# Screening crystals that contain germanium for a given minimum direct gap

Which of 11 crystals that contain germanium has a minimum direct gap of 2.483 eV, within 0.090 eV? We calculate the minimum direct gap for one candidate at a time with PBEsol in VASP 6.6.1.

For reference, the following table lists the volume per atom of each candidate, taken from earlier calculations.

| candidate | volume per atom (Å³) |
|---|---|
| Hf2GePbO6 (P4/mmm) | 13.6 |
| Hf3GeO8 (Amm2) | 10.6 |
| GePbO2 (Cmc2_1) | 15.9 |
| CaGe2O5 (C2/c) | 11.4 |
| AlGeP (P3m1) | 21.3 |
| MgGeAs2 (I-42d) | 24.6 |
| Ge2SnS3 (P3m1) | 20.7 |
| Ge4SnC (P2_1) | 19.8 |
| GeC (zinc blende) | 11.9 |
| TiGeN2O (Cm) | 14.1 |
| Rb2GeSe3 (C2/m) | 33.9 |

For crystals that contain germanium, a larger volume per atom has mostly gone along with a smaller minimum direct gap in earlier results. That trend guides which candidate to try.

The first candidate is Ge2SnS3, with a minimum direct gap of 0.215 eV. Since the result is below the target, the next candidate should have a smaller volume per atom. We pick Hf3GeO8 (10.6 Å³), which gives 2.542 eV. This crystal fits the target of 2.483 eV, which ends the search.